From 11 crystals of space group P-4m2, find one with a band gap of 2.022 eV, to within 0.100 eV. Candidates are calculated singly with PW91 in VASP.

From earlier calculations, the candidates have the volumes per atom shown in the table.

```
candidate,volume per atom (Å³)
YTaO4,11.66
TaAlO4,10.09
CdZnS2,22.99
ZnCdO2,14.50
Zr3HfO8,11.44
AlGa2InAs4,25.04
LuTaO4,11.26
Si7Ge8Sn,23.00
HfSiSe4,23.30
Si2GeC,15.31
HgCdTe2,36.56
```

Since earlier results for crystals of space group P-4m2 mostly pair a larger volume per atom with a smaller band gap, this trend directs the search.

Starting with TaAlO4, the result is 2.973 eV. Since the value is too high, the search moves to a larger volume per atom. The choice is Si2GeC (15.31 Å³), which gives 0.000 eV. Next comes YTaO4, whose volume per atom of 11.66 Å³ is nearest to 11.76 Å³, where a straight line through the last two results reaches the target. It gives 2.363 eV. Above the target: a larger volume per atom is needed, and ZnCdO2, at 14.50 Å³, gives 0.000 eV. Based on the results so far and the search rule, the volume per atom of the wanted crystal should lie between 11.66 Å³ and 14.50 Å³. None of the untried candidates has a value there, so the search stops without a result. The closest value, 2.363 eV, belongs to YTaO4.